Data on Li6CS (P-6m2): density versus biaxial strain in the (0001) plane

The search described below seeks the biaxial strain in the (0001) plane at which Li6CS (P-6m2) has a density of 1.51 g/cm³, within 0.01 g/cm³, with every run done with MACE-MPA-0 in MACE. Runs are available at -1.5, 0, +1.5 and +3 % and at no other settings, which means the setting in question can only be one of these.

The first run, at 0 %, gives 1.48 g/cm³. It is known that stretching a crystal usually lowers its density. With the current value too low, this pointed the search toward -1.5 %, and the run there gave 1.52 g/cm³.

This lies within the tolerance, so the search ends here after two runs. An interpolation between the runs places the exact value of 1.51 g/cm³ at roughly -1.12 %.